### Finding the biaxial strain in the (100) plane at which Si2GeSn3N8 (Pm) attains a chosen mean nearest-neighbour distance

Using PET-OMAD-S+D3(BJ) in UPET, I searched for the biaxial strain in the (100) plane at which the calculated mean nearest-neighbour distance of Si2GeSn3N8 (Pm) equals 1.8422 Å to within 0.0005 Å. Calculations can be carried out only at the following settings: -0.75, 0, +0.75 and +1.5 %.

I began at 0 % and obtained 1.8388 Å. It is known that stretching a crystal usually moves its atoms apart. As my value so far was too low, I moved to +1.5 %, where the calculation gave 1.8454 Å.

The last two runs, joined by a straight line, point to about +0.77 %. At +0.75 %, the closest available setting, I obtained 1.8421 Å. This lies within the tolerance around the target of 1.8422 Å, so I ended the search after three runs.